Selection from crystals of space group C2/m for a given band gap

9 crystals of space group C2/m are candidates. Target band gap: 5.799 eV, within 0.200 eV. Each is calculated in turn with HSE06@PBE in GPAW. All structures had been relaxed with PBE before these calculations.

The candidates, with mean atomic mass as already known:

```
candidate  mean atomic mass (u)
MgMoPb2O6                    63
MgGeC2N4                     22
MgSnC2N4                     28
Sb4Te3S3                     97
Na2CO3                       18
Ga4GeO8                      37
Si3CO8                       19
MgPbC2N4                     39
Na2ZnGeO4                    31
```

For crystals of space group C2/m, earlier results link a higher mean atomic mass mostly to a smaller band gap, which guides the next choice.

Run 1 is MgPbC2N4, with band gap at 1.596 eV. The value lies below the target, and a candidate with a lower mean atomic mass is taken: Na2CO3 (18 u), which gives 5.670 eV. That meets the target. The search ends with this crystal after two runs.